I am searching 11 crystals of space group I4/mmm for a maximum zone-centre phonon frequency without LO shift of 619.09 cm⁻¹, within 20.00 cm⁻¹, calculating one candidate at a time with PBEsol in the unnamed plane-wave code.

Earlier calculations give the following mean nearest-neighbour distances for the candidates:

```
candidate   mean nearest-neighbour distance (Å)
Zn2Cu3S5                                   2.41
ThNi2Ge2                                   2.52
YSc4N5                                     2.21
Th2TeN2                                    2.57
Zr4CN3                                     2.28
InCo4Sn2Sb                                 2.52
Th2SeN2                                    2.53
Al3Mo2                                     2.64
Ti2Ta3                                     2.80
Th2SN2                                     2.51
YC2                                        1.67
```

Earlier results for crystals of space group I4/mmm show that those with a larger mean nearest-neighbour distance mostly have a lower maximum zone-centre phonon frequency without LO shift. I use this to choose the next candidate.

Starting with ThNi2Ge2, I get a maximum zone-centre phonon frequency without LO shift of 258.43 cm⁻¹.

That falls short, so I went to a smaller mean nearest-neighbour distance with Zr4CN3 (2.28 Å): 574.81 cm⁻¹.

By a straight line through the last two points, the target lies at a mean nearest-neighbour distance of about 2.25 Å. Of the candidates left, YSc4N5 is closest with 2.21 Å. It gives 633.03 cm⁻¹.

This is within tolerance, so the search ends here after three runs.